We want to find the biaxial strain in the (100) plane at which PtW (Pmma) has a density of 20.76 g/cm³, give or take 0.06 g/cm³. To get there, we run PBE in GPAW 26.7.0. We can only run it at -3, -2, -1 and 0 %, so those are the settings to pick from.

At 0 %, the result is 20.27 g/cm³.

So far the result is too low. The physics helps here: stretching a crystal usually lowers its density. Following that, we pick -1 %, which comes out at 20.57 g/cm³.

If you draw a straight line through the last two points, it reaches the target near -1.6 %. So we go to -2 %, the closest available, and get 20.87 g/cm³.

Neither -2 % nor -1 % gets within the tolerance of the target, even though 20.76 g/cm³ falls between their results and there is no setting in between. Of the two, -2 % comes closest, at 20.87 g/cm³. Drawing a line between them, we'd expect to reach the target near -1.6 %.